### Search over pressure for a chosen lattice parameter b of ZnSnB4 (Pmmm)

This search determined the pressure at which the lattice parameter b of ZnSnB4 (Pmmm) equalled 3.582 Å within 0.009 Å, using PBEsol in GPAW 26.7.0. Only the settings 0, 4, 8 and 16 GPa were open to calculation.

The run at 0 GPa came first and gave 3.769 Å. It was known that pressure usually shortens the lattice parameters. As the value was too high, 8 GPa was chosen next, and it gave 3.653 Å. From the last two runs, a linear estimate placed the target at roughly 12.9 GPa. The nearest setting available was 16 GPa, which gave 3.581 Å. This met the tolerance, and the search stopped after three runs.